Searching films with (100) faces that contain copper for a target work function

Which of these 10 films with (100) faces that contain copper has a work function of 4.40 eV, give or take 0.03 eV? We go through them one by one, computing the work function with PBEsol in GPAW 26.7.0. The earlier calculations give us the mean nearest-neighbour distance of every candidate, as the table shows:

\begin{tabular}{lrrr}
\hline
candidate & crystal structure & film & mean nearest-neighbour distance (Å) \\
\hline
Ti2Cu(100) & I4/mmm & 4.3 Å & 2.592 \\
Al2CuPt(100) & P2\_1 & 9.5 Å & 2.461 \\
Al2Cu(100) & I4/mcm & 12.0 Å & 2.497 \\
Al6CuRu2(100) & C2/m & 12.5 Å & 2.569 \\
YCuAs2(100) & P4/nmm & 5.8 Å & 2.589 \\
AlCuAg(100) & I4mm & 4.7 Å & 2.561 \\
CuSe2(100) & Pnnm & 12.4 Å & 2.386 \\
ZrCuSiP(100) & P4/nmm & 5.3 Å & 2.434 \\
Hf4CuAg(100) & C2/m & 11.3 Å & 2.821 \\
NiCu3Ag2(100) & C2/m & 8.0 Å & 2.527 \\
\hline
\end{tabular}

Among earlier results for films with (100) faces that contain copper, those with a larger mean nearest-neighbour distance mostly have a smaller work function, so that is what guides the choice here.

First up is CuSe2(100), which gives 5.02 eV. The result is too high, so a crystal with a larger mean nearest-neighbour distance comes next: YCuAs2(100), with a mean nearest-neighbour distance of 2.589 Å. It gives 4.41 eV. With that result, close to 4.40 eV, this crystal is the one the search was looking for.